At which biaxial strain in the (100) plane does the mean nearest-neighbour distance of Nb4AsP3 (Cm) reach 2.555 Å, within 0.001 Å? We answer this with PET-MAD-S 1.6 calculations in UPET. Calculations exist for -0.8, 0, +0.8 and +1.6 % and for no other settings.

At 0 %, the first run gives 2.550 Å.
The current value is too low, and stretching a crystal usually moves its atoms apart. We therefore try +1.6 % and get 2.560 Å.
The linear estimate is about +0.80 %. We use +0.8 %, the nearest setting, and obtain 2.555 Å.
That matches 2.555 Å within the tolerance, and the search is done.